Calculations with PBE in Quantum ESPRESSO 7.5 determine the biaxial strain in the (001) plane at which the mean nearest-neighbour distance of GaIn3N4 (Pm) comes to 2.0849 Å, within 0.0010 Å. Runs are available only at -1.5, -0.75, 0, +0.75 and +1.5 %.

The search starts at 0 %, which gives 2.0724 Å. So far the value was too low. The next setting, +0.75 %, lies on the side indicated by the fact that stretching a crystal usually moves its atoms apart. Its result was 2.0786 Å. A straight line through the last two runs reaches the target at about +1.51 %. The nearest available setting, +1.5 %, gives 2.0847 Å. The value is close enough to the target, so no further run is needed. The search took three runs.